**Biaxial strain in the (001) plane required for a given volume per atom in Si4GeSnN8 (Pm)**

The search determines the biaxial strain in the (001) plane at which the volume per atom of Si4GeSnN8 (Pm) reaches 11.841 Å³ to within 0.010 Å³, using PBE calculations in VASP. Results are available solely for -0.5, 0, +0.5 and +1 %.

At 0 % the result is 11.922 Å³. With the current value too high, the search moves to −0.5 %, because stretching a crystal usually gives it more volume. This setting gives 11.846 Å³. As this lies within the tolerance, no further runs are needed. The search took two runs.